Which of 13 crystals with the rock-salt structure has a linear thermal expansion coefficient at 300 K of 46.8 ×10⁻⁶/K, within 0.9 ×10⁻⁶/K? The linear thermal expansion coefficient at 300 K is calculated with PBE in VASP, one candidate at a time. Earlier calculations give the bulk modulus of each candidate, listed below.

```
candidate  bulk modulus (GPa)
BaS                      41.5
SrSe                     41.4
CaS                      57.5
MgO                     152.4
SrO                      85.3
SnSb                     51.4
ScSe                     82.3
SrTe                     32.4
SnAs                     64.0
LiF                      69.0
HfB                     173.0
NaI                      15.7
SrS                      48.6
```

Earlier results for crystals with the rock-salt structure show that those with a higher bulk modulus mostly have a smaller linear thermal expansion coefficient at 300 K. This guides the choice of candidates.

The first candidate is HfB, whose linear thermal expansion coefficient at 300 K comes out as 6.3 ×10⁻⁶/K. The value lies below the target. The next candidate has a lower bulk modulus: NaI, at 15.7 GPa, which gives 47.3 ×10⁻⁶/K. This crystal fulfils the requirement. No further candidates are examined.